The question is which of 12 crystals of space group P4/mmm that contain silver has a Young's modulus of 116.1 GPa, within 9.0 GPa. I calculate the Young's modulus with PBEsol in the unnamed code, one candidate at a time.

For each candidate, the mean nearest-neighbour distance is known from earlier calculations:

| candidate | mean nearest-neighbour distance (Å) |
|---|---|
| Al3Ag | 2.82 |
| TiAg3 | 2.82 |
| SrZn2Ag | 2.83 |
| La2CuAg | 3.13 |
| TiAl5AgMo | 2.73 |
| AgMo3 | 2.71 |
| Mn6AlAgC2 | 2.06 |
| TaNbAg2 | 2.77 |
| TaCo2Ag | 2.59 |
| TiAgIr2 | 2.72 |
| SrCd2Ag | 3.04 |
| Co2AgMo | 2.57 |

Earlier results for crystals of space group P4/mmm that contain silver show that those with a larger mean nearest-neighbour distance mostly have a lower Young's modulus. This relation guides the choice among the candidates.

1. The first calculation, for Co2AgMo, gives a Young's modulus of 218.0 GPa.
2. The value lies above the target, which points to a larger mean nearest-neighbour distance. The next candidate is SrZn2Ag, with 2.83 Å, and it yields 49.2 GPa.
3. The straight line through the last two results meets the target near a mean nearest-neighbour distance of 2.73 Å, so I ran TiAl5AgMo, whose mean nearest-neighbour distance of 2.73 Å is the closest left. It gives 192.7 GPa.
4. A straight line through the last two points gives a target mean nearest-neighbour distance of roughly 2.78 Å. Among those left, TaNbAg2 is closest at 2.77 Å, and its result is 111.3 GPa.

The result meets the target value 116.1 GPa, so this is the crystal I was looking for.